# Screening crystals that contain zirconium by band gap

Calculations with GPAW 26.7.0, using WC, are performed candidate by candidate in order to find which of 10 crystals that contain zirconium has a band gap of 3.7 eV, within 0.2 eV. The calculations start from structures that had been relaxed with PBEsol.

The candidates, together with their mean atomic mass, already known, are set out below.

| candidate | mean atomic mass (u) |
|---|---|
| PbZrO3 (cubic perovskite) | 69.28 |
| ZrNbC2 (P3m1) | 52.04 |
| ZrMoN2 (P4/mmm) | 53.80 |
| ZrNi2PtSi4 (Pm) | 64.50 |
| Cs3Zr3Cu2AuN6 (C222) | 72.03 |
| ZrTi2O6 (C2) | 31.44 |
| Li8ZrO6 (R-3) | 16.18 |
| SrZrO3 (Imma) | 45.37 |
| Zr2GeSnO8 (P2/m) | 41.81 |
| Zr2ZnPbO6 (P4/mmm) | 55.10 |

Earlier results for crystals that contain zirconium show that those with a higher mean atomic mass mostly have a smaller band gap, and this guides the choice of candidate. The first candidate is Zr2GeSnO8, whose band gap comes out at 1.7 eV. Being too low, the result points towards a lower mean atomic mass. The choice falls on Li8ZrO6 (16.18 u), which gives 5.0 eV. The two most recent results, taken as lying on a straight line, indicate a mean atomic mass of approximately 26.28 u. ZrTi2O6, with 31.44 u, is closest to this and yields 3.8 eV. The result agrees with the target of 3.7 eV to within the tolerance, so this crystal is the one required.